The question was which of 12 crystals with the Heusler structure has an elastic constant C44 of 67.27 GPa, within 3.00 GPa. The elastic constant C44 was calculated with PET-OMat-S in UPET 0.3.1, for one candidate at a time.

The table below gives the volume per atom for each candidate, as obtained in earlier calculations.

| candidate | volume per atom (Å³) |
|---|---|
| Ca2HgSb | 28.224 |
| Ac2ZnSn | 32.337 |
| Li2BSb | 15.017 |
| LuMnRh2 | 16.294 |
| KNa2Sb | 29.776 |
| Sr2NdIn | 37.724 |
| MgInAg2 | 19.241 |
| Ac2ZnPb | 33.465 |
| MnNi2Sb | 13.850 |
| Al2RhOs | 13.621 |
| Ac2ZnGe | 29.543 |
| Ni2CuSn | 13.300 |

For crystals with the Heusler structure, a larger volume per atom has been found in earlier results to go mostly with a lower elastic constant C44. The choice was guided by this.

For KNa2Sb, the first candidate, the elastic constant C44 came out as 14.27 GPa. To bring the result up, Li2BSb was taken next, as its volume per atom of 15.017 Å³ is smaller. It gave 8.65 GPa. Against the rule of thumb, Li2BSb took the result further from the target. Evidently the volume per atom is not the only thing that matters, and the search went on. To bring the result up, Ni2CuSn was taken next, as its volume per atom of 13.300 Å³ is smaller. It gave 86.07 GPa. By a linear estimate through the last two results, the target lies at a volume per atom of about 13.717 Å³. Among the remaining candidates, Al2RhOs is closest, at 13.621 Å³, and gave 123.55 GPa. The result for Al2RhOs moved away from the target, against the rule of thumb, so the volume per atom is not all that counts. The search was continued. To bring the result down, MnNi2Sb was taken next, as its volume per atom of 13.850 Å³ is larger. It gave 67.62 GPa. With this value the target of 67.27 GPa is reached within the tolerance, and this crystal was taken as the answer after five runs.